Calculations with PBEsol in VASP are run on 11 crystals of space group Cm, one after the other, until one has an effective hole mass of 0.14 mₑ within 0.02 mₑ.

For each candidate, the band gap from earlier calculations is shown in the table.

| candidate | band gap (eV) |
|---|---|
| Al2Ga3InP6 | 1.291 |
| Be6Te5S | 1.699 |
| MgZn3Hg2Te6 | 0.393 |
| Al5InSb4As2 | 0.502 |
| YGa5N6 | 1.591 |
| B6PN5 | 1.043 |
| Al3B3PN5 | 1.006 |
| Al2GaIn2Sb5 | 0.344 |
| Al3Ga3InAs7 | 0.783 |
| Mg3Zn6Cd3Se4S8 | 1.380 |
| AlInSe3 | 0.707 |

Earlier data on crystals of space group Cm show a trend. A larger band gap mostly comes with a larger effective hole mass.

The first candidate is Mg3Zn6Cd3Se4S8. Its effective hole mass comes out at 0.45 mₑ. This is too high. A crystal with a smaller band gap is next: Al3B3PN5, with 1.006 eV. It gives 0.54 mₑ. For Al3B3PN5, the value moved the wrong way. The band gap is therefore not the only factor. The search goes on. To bring the value down, a crystal with a smaller band gap is chosen. This is Al5InSb4As2 (0.502 eV), which gives 0.18 mₑ. A linear estimate from the last two results gives a band gap of about 0.446 eV. The closest remaining candidate is MgZn3Hg2Te6 (0.393 eV), which gives 0.13 mₑ. This meets the target of 0.14 mₑ. The search ends here.